This section describes a search for the thickness of a film with (110) faces at which the calculated electron affinity of Cs2SnCl6 (Fm-3m) equals 4.47 eV within 0.02 eV. All runs used PBEsol as implemented in GPAW. Runs are available at 3.7, 7.3, 11 and 14.6 Å and at no other settings.

A calculation at 7.3 Å gives a value of 4.27 eV.

The result is under the target. A second calculation at 14.6 Å, performed to find out which direction to follow, gives 4.53 eV.

The target therefore lies between the results at 7.3 Å and 14.6 Å, so 11 Å, which lies between them, was tried next. It gives 4.47 eV.

This meets the target within the tolerance, and the search is therefore complete.

The table below lists all the calculations described above in the order in which they were carried out.

```
thickness (Å)  electron affinity (eV)
7.3                              4.27
14.6                             4.53
11                               4.47
```